Our question: among 10 crystals that contain lead, which one has a formation energy of -0.5086 eV/atom, to within 0.1000 eV/atom? Each candidate is calculated separately with PBEsol in VASP. The table below gives the mean atomic mass of each candidate, which we know beforehand.

| candidate | mean atomic mass (u) |
|---|---|
| BaZr3Pb2O9 (Amm2) | 64.6 |
| Pb6SeS5 (P-3m1) | 123.5 |
| VMnPbAs (P3m1) | 97.0 |
| CaHf2PbO6 (Pmm2) | 70.0 |
| Li2PdPbO4 (I-4m2) | 48.9 |
| SnPbPCl (P2/m) | 98.1 |
| CsRbSn2Pb2O7 (P3) | 75.6 |
| SrSn2PbSe6 (Imm2) | 100.6 |
| KPb2PCl2 (P-6m2) | 92.6 |
| PbCl2 (fluorite) | 92.7 |

Among crystals that contain lead, earlier results show that the formation energy is mostly higher when the mean atomic mass is higher. This guides our choice of candidate.

The first candidate is PbCl2, and its formation energy comes out as -1.1820 eV/atom. Since the value falls short, we look for a higher mean atomic mass. SrSn2PbSe6 has 100.6 u, and its result is -0.5719 eV/atom. We are now close enough to the target of -0.5086 eV/atom, and this crystal is the one we wanted.